I looked for a crystal with a maximum zone-centre phonon frequency without LO shift of 779.74 cm⁻¹, within 20.00 cm⁻¹, among 9 crystals that contain silicon, working through them one at a time with r2SCAN+rVV10 in VASP 6.6.1. The table below lists the mean nearest-neighbour distance of each candidate, taken from earlier calculations.

\begin{tabular}{lr}
\hline
candidate & mean nearest-neighbour distance (Å) \\
\hline
SiHCl2 (P2\_1/c) & 1.7606 \\
HfSiSe (P4/nmm) & 2.6698 \\
SiTe2 (CdI2 type) & 2.7164 \\
TiSiC2 (P-4m2) & 1.9388 \\
PtSiSnC (R3m) & 2.0929 \\
TiSiC2 (P3m1) & 1.9142 \\
SiGe (zinc blende) & 2.3951 \\
RuSi2 (fluorite) & 2.4411 \\
ZrSi (rock salt) & 2.6959 \\
\hline
\end{tabular}

Since earlier results for crystals that contain silicon show that a larger mean nearest-neighbour distance mostly comes with a lower maximum zone-centre phonon frequency without LO shift, I let this guide the choice.

1. My first choice was HfSiSe, and its maximum zone-centre phonon frequency without LO shift turned out to be 341.90 cm⁻¹.
2. Being too low, the result pointed to a crystal with a smaller mean nearest-neighbour distance. That was SiGe, at 2.3951 Å, with a result of 417.51 cm⁻¹.
3. Since the result was below the target, I moved to PtSiSnC, with a smaller mean nearest-neighbour distance of 2.0929 Å, and got 768.25 cm⁻¹.

That makes this crystal the one being looked for, and the search stops here.